## Share of N replaced by C needed for the target lattice parameter a of Hf2SN2 (P-3m1)

The task is to find the share of N replaced by C giving Hf2SN2 (P-3m1) a lattice parameter a of 3.6066 Å, to within 0.0010 Å. Runs are done with PBE in VASP. Calculations can be run at 0, 8.33, 16.67 and 25 % and at no other settings.

At 25 %, the first run gives 3.6164 Å. Since the first run, at an extreme setting, came out too high, settings on only one side are left. Next: 16.67 %, giving 3.6062 Å. This is within tolerance of the target, so the search ends.